Searching crystals that contain barium for a chosen band gap

Which of 12 crystals that contain barium has a band gap of 4.154 eV, within 0.200 eV? We calculate the band gap of one candidate at a time with WC in GPAW. The atomic positions and cell shapes are relaxed beforehand with PBEsol.

The mean atomic mass of every candidate is already known, as the table below lists.

| candidate | structure | mean atomic mass (u) |
|---|---|---|
| Ba2InSbS5 | Cmc2_1 | 75 |
| Ba2PCl | R-3m | 85 |
| Ba2NCl | R-3m | 81 |
| BaTi2PbO6 | Pm | 54 |
| BaSrC4S4N4 | C2 | 33 |
| BaSrCu4O4 | I-4m2 | 54 |
| BaNi2GeAs | Cm | 80 |
| BaCaF4 | R-3m | 42 |
| Ba2HfO4 | I4/mmm | 74 |
| BaMgC2O6 | R-3m | 28 |
| Ba2AsCl | R-3m | 96 |
| BaNi2GeAs | C2/m | 80 |

For crystals that contain barium, earlier results link the two properties in opposite directions: where the mean atomic mass is higher, the band gap is mostly smaller. That pattern steers the search.

The first candidate is BaNi2GeAs (Cm), and its band gap comes out at 0.000 eV. To raise the value, we try BaSrC4S4N4, with a mean atomic mass of 33 u, which is lower. It returns 3.700 eV. The result falls short. The next candidate, BaMgC2O6, has a lower mean atomic mass of 28 u and yields 4.067 eV. This crystal fits the target, and the search finishes after three runs.